The question here is which of 14 crystals of space group Fm-3m that contain fluorine has a maximum zone-centre phonon frequency without LO shift of 812.95 cm⁻¹, within 10.00 cm⁻¹. We calculate the maximum zone-centre phonon frequency without LO shift one candidate at a time, with PBEsol in Quantum ESPRESSO 7.5.

Here is the mean nearest-neighbour distance for each candidate, as found in earlier calculations.

```
candidate	mean nearest-neighbour distance (Å)
K2NaRhF6	2.19
NaAsF6	1.84
Cs2NaYF6	2.39
NaTl2RhF6	2.21
Na2LiScF6	2.13
Na2ScAgF6	2.24
NaPF6	1.71
Ag2SiF6	1.93
Cs2SnF6	2.26
Na3InF6	2.25
K2PdF6	2.14
Cs2NaInF6	2.32
Rb2NaRhF6	2.21
Tl2SiF6	1.99
```

Among crystals of space group Fm-3m that contain fluorine, a larger mean nearest-neighbour distance has mostly gone with a lower maximum zone-centre phonon frequency without LO shift in earlier results, and the search uses this to choose candidates.

First up is Na2ScAgF6. The calculation gives a maximum zone-centre phonon frequency without LO shift of 556.77 cm⁻¹.

Below target. Going to a smaller mean nearest-neighbour distance, we calculate NaPF6 (1.71 Å) and get 810.44 cm⁻¹.

This crystal meets the target within the tolerance. The search took two runs in total.